### Crystals of space group P-3m1: selection by mean nearest-neighbour distance

Among 11 crystals of space group P-3m1, one is sought whose mean nearest-neighbour distance lies within 0.0400 Å of 2.7534 Å. The mean nearest-neighbour distance is obtained candidate by candidate from PBEsol calculations in GPAW. Each candidate's mean atomic mass, known beforehand, is given in the table below.

```
candidate,mean atomic mass (u)
GaIn2Te3,114
CdPb2Te2S,136
ZrV2N3,39
Nb2C,66
Hg2PbS3,117
SnPb2Se3,128
HfTiO4,48
Co2Cu,60
Ge3Se2S,68
ZrAlMo4N6,49
Mg2AlGaAu4,117
```

The choice is guided by earlier results for crystals of space group P-3m1, in which a higher mean atomic mass is mostly accompanied by a larger mean nearest-neighbour distance.

Starting with Nb2C, one obtains 2.1774 Å.

The value lies below the target, so Hg2PbS3, whose mean atomic mass of 117 u is higher, is calculated next, giving 2.7776 Å.

This crystal meets the target within the tolerance and is the one sought, found after two runs.